Finding a crystal with a given volume per atom among crystals of four elements

The task: find one of 17 crystals of four elements whose volume per atom is 30.38 Å³, within 0.30 Å³. We calculate candidates one by one with PBE+U in VASP 6.6.1.

The mean atomic mass of every candidate is already known. The table lists it.

```
candidate      structure  mean atomic mass (u)
KV3NiO9               R3                  28.2
YCr4Bi3O14          R-3m                  52.2
LiLaMn2O6         Pmc2_1                  35.2
Ca2YCr3O8         P4/mmm                  32.4
PrNbVO6               C2                  42.3
Li2MnNiF7           Imma                  23.7
EuErPd8B2         P6/mmm                  99.4
Ca3Gd2In2Sb6        Pbam                 107.3
RbCdNiF6            Imma                  41.2
RbZrCoF7            Cmcm                  36.9
Na3LuV2O8         P2_1/c                  33.8
Nd4EuCo10As10     I4/mmm                  82.7
CrNiPO5             C2/c                  27.7
Ti2Mn2ZnO8          Cmce                  30.7
CoNiAg2F7           C2/m                  42.4
Li5Mn2Ni5O12          C2                  26.3
Na3Li2FeF8          R-3m                  20.8
```

Earlier data on crystals of four elements show a trend. Those with a higher mean atomic mass mostly also have a larger volume per atom. We let this trend guide the search.

Li5Mn2Ni5O12 goes first. It gives 8.88 Å³.

Too low. Ca3Gd2In2Sb6 has a higher mean atomic mass, 107.3 u. Its result is 30.34 Å³.

So this crystal is the one we want. The search ends.